# Finding a crystal with a set electron affinity among films that contain cadmium

The task is to find, among 12 films that contain cadmium, a crystal whose electron affinity is 4.19 eV to within 0.06 eV. Each candidate is calculated separately using SIESTA 5.4.2 with PBE+D3. The crystal structures used here had already been relaxed with PBEsol before I ran these calculations.

Here are the known values of the band gap for the candidates, taken from earlier calculations.

| candidate | crystal structure | film | band gap (eV) |
|---|---|---|---|
| Cd2HgF6(100) | Immm | 3.8 Å | 2.77 |
| MgCd4Se4S(100) | Imm2 | 4.3 Å | 2.30 |
| ZnCd3Se2S2(11-20) | R3m | 4.1 Å | 2.44 |
| Cd5Te4S(11-20) | R3m | 4.5 Å | 2.31 |
| Mg4CdO5(010) | Immm | 8.7 Å | 2.28 |
| MgZn2Cd2Te5(010) | Imm2 | 8.9 Å | 1.96 |
| ZnCdNCl(11-20) | R3m | 6.9 Å | 1.21 |
| Mg2Cd2HgS5(11-20) | R3m | 8.2 Å | 2.07 |
| AlInCdO4(11-20) | R3m | 8.3 Å | 1.24 |
| CdO(100) | P4_2/mnm | 12.2 Å | 0.35 |
| MgCdTeS(11-20) | P3m1 | 4.3 Å | 2.94 |
| MgZn2CdO4(11-20) | P3m1 | 8.3 Å | 1.45 |

Earlier results for films that contain cadmium indicate that the electron affinity tends to be smaller when the band gap is larger, so I chose candidates with this in mind.

1. The first calculation, for MgCd4Se4S(100), gives 3.39 eV.
2. The value is too low. So the next pick is MgZn2CdO4(11-20), whose band gap is smaller, at 1.45 eV. It gives 4.09 eV.
3. A straight line through the last two results puts the target at a band gap of about 1.33 eV. Of the remaining candidates, AlInCdO4(11-20) comes nearest (1.24 eV), and it gives 4.55 eV.

At this stage I have no further candidate to try. According to my results and the rule behind the search, the band gap of the wanted crystal should be between 1.24 eV and 1.45 eV, and none of the untried crystals lies there. The closest I reached was 4.09 eV, for MgZn2CdO4(11-20).